The volume per atom of MoS2 (R3m) should come to 16.989 Å³, within 0.030 Å³. The question is which biaxial strain in the (0001) plane achieves this. Runs with LDA in CP2K are used to find out. Only 0, +0.75, +1.5 and +2.25 % can be used. Other settings are not available for runs.

The search starts at 0 %. The result is 16.833 Å³.

The value so far is too low. It is known that stretching a crystal usually gives it more volume. The next setting is therefore +1.5 %. It gives 17.176 Å³.

The last two runs define a straight line. It meets the target near +0.68 %. The run is made at +0.75 %, the nearest setting, and gives 17.003 Å³.

That is close enough to 16.989 Å³. No further runs are needed.